Selecting a crystal from crystals that contain zirconium by its formation energy

Among 10 crystals that contain zirconium, the workflow searches for one with a formation energy of -3.351 eV/atom within 0.100 eV/atom. The formation energy is obtained from LDA calculations in CP2K, one candidate at a time. The search is guided by the mean atomic mass, which is known for each candidate and listed here.

| candidate | mean atomic mass (u) |
|---|---|
| ZrTiN2 (R-3m) | 41.78 |
| ZrTiSe4 (P2/m) | 75.83 |
| ZrSe2 (Pa-3) | 83.06 |
| ZrCd2 (cubic Laves) | 105.35 |
| ZrSiTe (P4/nmm) | 82.30 |
| ZrSiGe2 (P3m1) | 66.14 |
| ZrH (P4_2/mmc) | 46.12 |
| ZrGeO4 (Cmmm) | 37.98 |
| ZrTiAl4O10 (Amm2) | 25.44 |
| ZrTiSnPb3O9 (Pm) | 68.23 |

Earlier results for crystals that contain zirconium show that those with a higher mean atomic mass mostly have a higher formation energy. The next candidate is chosen with this in mind.

The first candidate is ZrSe2, with a calculated formation energy of -1.092 eV/atom.

Because the value is too high, the search turns to ZrGeO4, which has a lower mean atomic mass (37.98 u). The calculation gives -2.773 eV/atom.

To bring the value down, the next candidate should have a lower mean atomic mass. The choice is ZrTiAl4O10, at 25.44 u, which gives -3.399 eV/atom.

At -3.399 eV/atom, the value for ZrTiAl4O10 is within the tolerance. The search is complete after three runs.